# Determination of the biaxial strain in the (0001) plane that yields a prescribed density in AlGa2N3 (P3m1)

The biaxial strain in the (0001) plane at which the density of AlGa2N3 (P3m1) reaches 5.158 g/cm³, within 0.020 g/cm³, is sought here by calculations with HSE06 in VASP 6.6.1. The settings considered here are restricted to -2, -1, 0, +1 and +2 %.

The search is begun at 0 %, where 5.225 g/cm³ is found. It is known that stretching a crystal usually lowers its density. With the current value too high, the calculation was therefore repeated at +2 %, which yielded 5.074 g/cm³. A straight line through the last two runs reaches the target at about +0.9 %. The nearest available setting, +1 %, gives 5.149 g/cm³. The result is therefore sufficiently close to the target of 5.158 g/cm³, and no further runs were needed.